# Pressure as a means of setting the lattice parameter a of HfNiSi2 (Pmma)

The aim is to identify the pressure for which HfNiSi2 (Pmma) exhibits a lattice parameter a of 7.1535 Å within 0.0030 Å. The calculations employ PET-MAD-S 1.6 as implemented in UPET 0.3.1. Runs could be performed exclusively at 0, 3, 6 and 12 GPa, and no intermediate settings were considered.

An initial calculation at 6 GPa yields 7.1307 Å. The current value is too low. As pressure usually shortens the lattice parameters, the appropriate next setting is 0 GPa, for which the calculation returned 7.1553 Å. This value lies within the tolerance, and the search therefore ends after two runs. An interpolation between the calculated points places exactly 7.1535 Å at about 0.44 GPa.